Using PBEsol in VASP, we vary the biaxial strain in the (001) plane for HfTiN2 (P4/mmm) until its minimum optical phonon frequency comes to 202.8 cm⁻¹, within 0.7 cm⁻¹. Only the settings -1, 0, +1 and +2 % are available for runs.

At 0 %, the first result is 207.8 cm⁻¹. The result lies too high. A single run shows no direction, so we add one at -1 %, giving 211.3 cm⁻¹.

A straight line through the two latest results hits the target at about +1.4 %. The closest setting is +1 %, with a result of 203.0 cm⁻¹. That is within the tolerance, which ends the search after three runs.